Here we want to know what number of layers brings the band gap of Ga2TeSe (R3m) to 0.6 eV, within a tolerance of 0.1 eV. Each step is a calculation with PBE+D3(BJ) using GPAW. In this tutorial, the only settings we can run are 1, 2, 3 and 4 layers.

To begin, a run at 1 layer yields 1.3 eV. The first run already used a setting at the end of the range, and its value came out too high. That leaves only the settings on one side of it, so the next run uses 2 layers. It gives 0.9 eV. That moved toward the target but fell short. The next run is at 4 layers, further along, and gives 0.3 eV. Since the results at 2 layers and 4 layers fall on either side of the target, 3 layers is a sensible next step. It gives 0.6 eV. With 0.6 eV at 3 layers, we have reached the target. The search took four runs.